Which biaxial strain in the (0001) plane brings the minimum direct gap of Ga5As4P (R3m) to 0.32 eV? We accept results within 0.01 eV. Each run is done with VASP 6.6.1 at the PBE level. Only the settings -1, -0.5, 0, +0.5 and +1 % are available for runs.

We start at 0 %. The result is 0.36 eV. We are above the target. With one point the direction is unclear, so the next run is at +0.5 %. It yields 0.32 eV. This value is close enough to the target of 0.32 eV. The search took two runs.